Matching a set effective electron mass among crystals that contain oxygen

Using AM05 in SIESTA, candidates from 17 crystals that contain oxygen are calculated one after another until one has an effective electron mass of 0.269 mₑ, within 0.020 mₑ. All crystal structures had first been relaxed with PBEsol.

The minimum direct gap of each candidate, known from earlier calculations:

| candidate | structure | minimum direct gap (eV) |
|---|---|---|
| ScAlGaInO6 | R3 | 3.079 |
| MgGa4CdO8 | F-43m | 2.359 |
| AlGaO3 | R32 | 4.093 |
| Si2CO6 | C2 | 6.417 |
| Ba2ZrPbO6 | P4/mmm | 0.706 |
| SrCaHf2O6 | Fm-3m | 3.622 |
| TaInO4 | P2/c | 3.735 |
| AlGa2InO6 | R3 | 2.825 |
| MnGeO3 | R-3 | 1.200 |
| YAlO3 | cubic perovskite | 3.432 |
| SrCaTi2O6 | Fm-3m | 1.837 |
| ZrSi2O6 | C2 | 5.500 |
| ScInCu2O4 | C2/m | 1.284 |
| HfGeO4 | Pmmn | 1.085 |
| Sr3Zr2SnO9 | P4/mmm | 3.144 |
| SrSnO3 | Imma | 1.795 |
| SrHfO3 | Imma | 4.044 |

Earlier results show a pattern for crystals that contain oxygen. Those with a larger minimum direct gap mostly also have a larger effective electron mass, which guides the next pick.

First: ScInCu2O4, with an effective electron mass of 0.478 mₑ. The result exceeds the target, so the search moves to a smaller minimum direct gap: Ba2ZrPbO6 (0.706 eV) yields 0.189 mₑ. On a straight line through the last two points, the target lies near a minimum direct gap of 0.866 eV. HfGeO4 (1.085 eV) is nearest and yields 0.267 mₑ. The match to 0.269 mₑ identifies this crystal as the one sought. Three runs were made in all.